The 16 crystals that contain barium are searched for a Debye temperature of 403.40 K, within 10.00 K, by calculating one candidate at a time with PBEsol in the unnamed code. The mean atomic mass of each candidate is already known:

| candidate | structure | mean atomic mass (u) |
|---|---|---|
| Ba2TiPbO6 | P4/mmm | 63 |
| Ba2ZrPbO6 | P4/mmm | 67 |
| Ba2NbBiO6 | P4/mmm | 67 |
| Ba2FeBiO6 | Fm-3m | 64 |
| BaAgBi | P6_3/mmc | 151 |
| KBaTa2O6 | Fm-3m | 63 |
| Ba3Lu2O6 | I4/mmm | 78 |
| BaSrHf2O6 | P4/mmm | 68 |
| Ba2CuAgO3 | Cm | 71 |
| BaW2O6 | C2/m | 67 |
| Ba3Y2O6 | I4/mmm | 62 |
| Ba3Na3BiP2 | P-6 | 84 |
| Ba2Ti2S5O | I4/mmm | 55 |
| Ba6SiGeO2 | P4/mmm | 96 |
| BaCaAlRuO6 | F-43m | 40 |
| Ba2Sb | I4/mmm | 132 |

Earlier results for crystals that contain barium show that a higher mean atomic mass mostly goes with a lower Debye temperature. This guides the choice among the candidates.

1. The search starts with Ba2CuAgO3, whose Debye temperature comes out as 213.51 K.
2. The result is too low, so BaCaAlRuO6 follows, with a lower mean atomic mass of 40 u. It yields 612.21 K.
3. A linear estimate from the last two results places the target near a mean atomic mass of 56 u. The closest remaining candidate is Ba2Ti2S5O, at 55 u, giving 400.50 K.

With the result inside the tolerance of the target, this crystal is the one sought. The search took three runs.